The aim is to find the strain along [11-20] under uniaxial stress for which GaSe (P-6m2) has a minimum direct gap of 1.60 eV, to within 0.01 eV. Calculations with HSE06@PBE, carried out in GPAW, serve this purpose. The crystal structures used in these calculations had previously been relaxed with PBE+D3(BJ). For this purpose, computations are limited to the values -3, -2, -1 and 0 %.

The first run, at 0 %, gives 1.50 eV. At the limit of the range the value obtained was lower than required. The search therefore moves inward to -2 %, for which the calculation gives 1.69 eV.

The last two runs, joined by a straight line, indicate the target at roughly -1.1 %. The closest setting that can be used is -1 %, where the result is 1.59 eV. The target is thereby reached within the tolerance, and the search closes after three runs.